Among 9 crystals of three elements, one with a Debye temperature of 324.89 K is sought. The tolerance is 10.00 K. Calculations run one by one with SIESTA and PW91. The mean atomic mass of each candidate is already known. The table lists it.

```
candidate         mean atomic mass (u)
TaInO2 (P-6m2)                    81.9
Al2CuAg (Imm2)                    56.3
LuAlIn2 (P4/mmm)                 107.9
KCaI3 (P4/mbm)                    92.0
LiNbO3 (R-3)                      29.6
MgSnN2 (R3m)                      42.8
AlInBi2 (Amm2)                   139.9
MgSiP2 (I-42d)                    28.6
Cd2SeS (R3m)                      84.0
```

For crystals of three elements, the mean atomic mass and the Debye temperature tend to move in opposite directions. A higher mean atomic mass usually means a lower Debye temperature. The search uses this pattern.

Candidate one is LiNbO3. The calculated value is 448.39 K.

This is above the target. The next candidate should have a higher mean atomic mass. The choice is Al2CuAg (56.3 u), which gives 333.30 K.

With this result the search is complete after two runs. This crystal is the answer.